For Pb3O4 (Pbam), the minimum direct gap is to be brought to 1.543 eV, within 0.005 eV, by choosing the strain along [010] under uniaxial stress. Calculations with PBEsol in GPAW 26.7.0 at different settings settle the question. Here the available settings are 0, +1.5, +3 and +4.5 %, and results exist for no others.

Starting at 0 %, the result is 1.593 eV. We started at one end of the available settings, and the value there is too high. Only the settings on the opposite side can help, so the next run uses +3 % and yields 1.540 eV.

With this result inside the tolerance, the search is finished. By interpolation between the runs, the exact target of 1.543 eV corresponds to about +2.83 %.